PBEsol calculations in GPAW 26.7.0 are used to find the strain along [100] under uniaxial stress at which GaTlTeSe (Fmmm) has a mean nearest-neighbour distance of 2.7059 Å, to within 0.0020 Å. Runs are limited to -1.6, -0.8, 0, +0.8 and +1.6 %.

Run 1 at +1.6 % yields 2.7324 Å. Current value: too high. It is known that stretching a crystal usually moves its atoms apart. This points to 0 % as the next setting, and it gives 2.7151 Å. The last two points put the target near -0.85 % on a straight line. Run at -0.8 %, the nearest available, gives 2.7066 Å. That is near enough to 2.7059 Å, so the search ends after three runs.